Find the biaxial strain in the (111) plane that brings the strain normal to the plane of CeO2 (fluorite) to -2.25 % within 0.20 %. Calculations use PBEsol in VASP 6.6.1. The runs are restricted to -2, -1, +1 and +2 %, and no other settings are available.

Run 1 at -2 %: 2.34 %. The current result is too high. Given that a crystal that is stretched in a plane usually gets thinner across it, +1 % is the sensible next choice, and it yields -1.10 %. A linear estimate from the last two runs puts the target near +2.0 %. We take the closest setting, +2 %, and obtain -2.15 %. That lies within the tolerance, and the search is complete after three runs.